## Candidate search for a given mean nearest-neighbour distance among crystals that contain nitrogen

Which of 11 crystals that contain nitrogen has a mean nearest-neighbour distance of 1.897 Å, within 0.020 Å? The mean nearest-neighbour distance is calculated with r2SCAN in VASP 6.6.1 for one candidate at a time. For each candidate the mean atomic mass is known in advance:

| candidate | structure | mean atomic mass (u) |
|---|---|---|
| ZnAl2SiN4 | Pm | 25.43 |
| Sc4InBN6 | P3m1 | 32.46 |
| CaGeN2 | R-3m | 35.18 |
| YAl5N6 | P2/m | 25.65 |
| YSc2In3N6 | C2/m | 50.61 |
| Zr2TiMoN2 | Amm2 | 59.05 |
| ScIn2N3 | Cmc2_1 | 52.77 |
| ZrHfMo4N6 | C2/m | 61.46 |
| NbMoN2 | Pmma | 54.22 |
| Si3Ge3N8 | C2 | 29.59 |
| ScB3N4 | Cm | 16.68 |

Earlier results for crystals that contain nitrogen show that those with a higher mean atomic mass mostly have a larger mean nearest-neighbour distance. This guides the choice of candidates.

Starting with ZrHfMo4N6, the calculation gives 2.144 Å.

A candidate with a lower mean atomic mass should bring the value down. The next one is YSc2In3N6, whose mean atomic mass is 50.61 u, and it gives 2.279 Å.

The value for YSc2In3N6 departs from the target, against expectation from mean atomic mass. Other factors matter. The search continues. A candidate with a lower mean atomic mass should bring the value down. The next one is ZnAl2SiN4, whose mean atomic mass is 25.43 u, and it gives 1.809 Å.

From a straight line through the last two points, the target corresponds to a mean atomic mass of about 30.14 u. Si3Ge3N8, at 29.59 u, comes nearest among those left and yields 1.760 Å.

The result for Si3Ge3N8 moved away from the target, against the rule of thumb. Mean atomic mass is not all that counts. The search continues. As the result falls short of the target, we turned to a crystal with a higher mean atomic mass, namely CaGeN2 (35.18 u), which yields 1.898 Å.

This crystal matches the target of 1.897 Å. The search ends after five runs.